Suppose we want the mean nearest-neighbour distance of Al2GaInO6 (Cm) to be 1.8177 Å, give or take 0.0010 Å. What biaxial strain in the (010) plane is needed? Calculations with PBEsol, using the unnamed code, will tell us. You cannot pick any setting you like, though. A run can be carried out at -3, -2, -1 and 0 % only.

At −3 %, the first run comes out at 1.8087 Å. So far the value is too low. Since stretching a crystal usually moves its atoms apart, the next setting to try is −1 %, which gives 1.8204 Å.

Since the target falls between the values at −3 % and −1 %, the next run is at −2 %, in between. This gives 1.8143 Å. Between the neighbouring settings −2 % and −1 %, the result passes the target of 1.8177 Å, yet neither lands within the tolerance. The search therefore ends without a match. The nearest result is 1.8204 Å, for −1 %, and interpolating in a straight line puts the target at about −1.4 %.